## Volume per atom of WSeS (P-3m1) as a function of strain along [1-100] under uniaxial stress

The goal is the strain along [1-100] under uniaxial stress at which WSeS (P-3m1) has a volume per atom of 18.722 Å³, to within 0.030 Å³. Runs use PBE+D3(BJ) in GPAW 26.7.0. Only the settings -2.4, -1.2, 0, +1.2 and +2.4 % are available for runs.

A first run at -1.2 % yields 18.426 Å³. The current result is too low, and stretching a crystal usually gives it more volume. The search therefore moves to 0 % and obtains 18.574 Å³. From a linear estimate the target lies at about +1.2 %. Running at the nearest setting, +1.2 %, yields 18.723 Å³. That is close enough to the target of 18.722 Å³, and no further runs are needed.